### Target Young's modulus for PbTe (rock salt): search over share of Pb replaced by Sn

Calculations with PBEsol in Quantum ESPRESSO 7.5 are used to determine the share of Pb replaced by Sn at which the Young's modulus of PbTe (rock salt) equals 74.59 GPa, within 0.50 GPa. Calculations are available only at the following settings: 0, 25, 50, 75 and 100 %.

The first run, at 100 %, gives 78.93 GPa. The first run used the extreme setting at one end of the available range, and its value was already too high. Only settings on one side of it could therefore bring the value down, and the next run used 75 %, which gave 74.87 GPa. This is within the tolerance, and the search was stopped after two runs.